**Adjusting biaxial strain in the (100) plane to reach a chosen band gap in SiO2 (P2_12_12_1)**

The band gap of SiO2 (P2_12_12_1) should come to 5.474 eV (tolerance 0.007 eV). The biaxial strain in the (100) plane is varied, and each setting is calculated with PBE in VASP. Runs can be done only at -1.5, -0.75, 0, +0.75 and +1.5 %.

Run 1, at 0 %, yields 5.506 eV. Since the value is too high and the trend is unknown, a test run follows at +1.5 %: 5.436 eV.

Straight-line estimate: +0.69 %. The run at +0.75 %, nearest to it, yields 5.471 eV. Close enough to 5.474 eV. Stopped after three runs.